Our aim is to find the biaxial strain in the (11-20) plane at which AlGa5Sb6 (P3m1) has a volume per atom of 29.14 Å³, within 0.06 Å³. To this end we carry out a series of r2SCAN calculations in VASP. We should keep in mind that runs are possible only at -1.5, -0.75, 0, +0.75 and +1.5 %.

Our first run is made at 0 % and returns 28.96 Å³. So far the result is too low. Physics tells us that stretching a crystal usually gives it more volume, and following that hint we move to +0.75 %, where the value comes out at 29.26 Å³. The neighbouring settings 0 % and +0.75 % give results on either side of the target of 29.14 Å³, yet neither falls within the tolerance. The closer of the two is +0.75 %, with 29.26 Å³, and a straight line between the two results would reach the target at about +0.45 %.